In this part I wanted to find out at which biaxial strain in the (001) plane the mean nearest-neighbour distance of CoNi3Si3Ge (Pm) reaches 2.2657 Å, within 0.0010 Å. To answer this I ran calculations with PBEsol in the unnamed code. The settings available to me were -1, 0, +1 and +2 %, and no others.

For a starting point I chose 0 %. This gave 2.2719 Å. The value so far was too high. Since stretching a crystal usually moves its atoms apart, I moved to -1 %, which gave 2.2652 Å. Since this lies within the tolerance, I took it as the final result and stopped. If I interpolate between the runs, exactly 2.2657 Å would be reached at about -0.93 %.